Looking among crystals of space group C2 for a set density

One at a time, 9 crystals of space group C2 are calculated with SevenNet-l3i5 in SevenNet until one has a density of 4.631 g/cm³, within 0.100 g/cm³. Below are the candidates and their already known mean atomic mass.

\begin{tabular}{lr}
\hline
candidate & mean atomic mass (u) \\
\hline
YInSi2O7 & 33.81 \\
Ni3Sb2PCl & 69.43 \\
Sn4Se7S & 88.31 \\
Li4AlGa2InO8 & 27.31 \\
Ga3In2As5 & 81.34 \\
TaNb5Al4Mo6 & 83.07 \\
Ga3In2Sb5 & 104.76 \\
YAlSi2O7 & 25.82 \\
HfSi5Ge6 & 62.89 \\
\hline
\end{tabular}

Earlier results for crystals of space group C2 show that those with a higher mean atomic mass mostly have a higher density. This guides the choice here, though the rule is drawn from crystals of space group C2 only. For YInSi2O7, the first candidate, the density is 4.364 g/cm³. That is too low, so next comes a crystal with a higher mean atomic mass: HfSi5Ge6, at 62.89 u. It gives 4.593 g/cm³. That result meets the target of 4.631 g/cm³, and the search stops after two runs.